The task is to find the biaxial strain in its plane at which GaTe (single layer) has a band gap of 1.311 eV, within 0.020 eV, using PBE calculations in GPAW. Here the choice is restricted: a run can be set up at 0, +0.8, +1.6 and +2.4 %, but nowhere else.

A first calculation is made at 0 %. It returns 1.438 eV. With the first run at a limit of the range and its value too high, the remaining candidates all lie on one side. Trying +0.8 % next gives 1.386 eV. Drawing a straight line through the last two results points to roughly +1.95 %. The closest setting on offer, +1.6 %, yields 1.270 eV. No available setting hits the target. Between the neighbouring settings +0.8 % and +1.6 %, the results bracket 1.311 eV without either being close enough. Of the pair, +1.6 % comes nearest, at 1.270 eV. Drawing a straight line between the two results suggests the target would be met at about +1.32 %.

The table below lists every run described above, in the order in which it was made.

\begin{tabular}{lr}
\hline
strain (\%) & band gap (eV) \\
\hline
0 & 1.438 \\
0.8 & 1.386 \\
1.6 & 1.270 \\
\hline
\end{tabular}